The goal is to find the biaxial strain in the (0001) plane that gives HfSiC2 (P6_3mc) a minimum direct gap of 0.967 eV, within 0.020 eV. Calculations with SCAN in GPAW are used for this. The atomic positions and cells were relaxed with PBEsol beforehand. The calculations can only be done at -2.25, -1.5, -0.75 and 0 %.

I started at 0 %. This gives 1.372 eV. A value above the target at the end of the range leaves only one direction open. The run with −1.5 % comes next and gives 1.095 eV. A straight line through the last two runs reaches the target at about −2.19 %. The nearest available setting is −2.25 %. It gives 0.961 eV. The target of 0.967 eV is met within the tolerance. The search took three runs.

The table below lists all runs described above, in the order they were made.

| strain (%) | minimum direct gap (eV) |
|---|---|
| 0 | 1.372 |
| −1.5 | 1.095 |
| −2.25 | 0.961 |